AlN (zinc blende): finding the biaxial strain in the plane normal to [001] that gives a chosen minimum direct gap

Which biaxial strain in the plane normal to [001] brings the minimum direct gap of AlN (zinc blende) to 4.05 eV, within 0.01 eV? Calculations with PBE, carried out in the unnamed plane-wave code, settle this. The available runs are limited to -3, -2.5, -2, -1.5, -1, -0.5, 0, +0.5, +1, +1.5, +2, +2.5 and +3 %.

The search starts at 0 %, where the value is 3.98 eV. With the value below the target, a probe at +0.5 % follows. It returns 3.91 eV. By a linear estimate, the target lies at about -0.50 %. The closest setting we can use is -0.5 %, which gives 4.00 eV. A straight line through the last two runs reaches the target at about -1.06 %. The nearest available setting is -1 %, and it gives 4.03 eV. A linear estimate from the last two runs puts the target near -1.33 %. We run at -1.5 %, the closest available setting, and obtain 4.06 eV. This lies within the tolerance. The search ends here.